To find the biaxial strain in the (0001) plane at which Li3Fe3PdO8 (R-3m) attains a maximum atomic spin moment of 3.543 μB, within 0.010 μB, we performed a series of LDA calculations with SIESTA 5.4.2. Prior to these calculations, the crystal structures were relaxed with r2SCAN. Since runs are possible only at -1.6, -0.8, 0, +0.8 and +1.6 %, the answer is restricted to these values.

The first calculation, at 0 %, gives 3.719 μB. As this exceeds the target and the direction of the dependence was not yet known, we made a second run at -0.8 % and obtained 3.646 μB. A straight line through the last two results reaches the target at about -1.93 %. The nearest available setting is -1.6 %, which gives 3.548 μB. The result is thus within the tolerance, and the search concluded after three runs in total.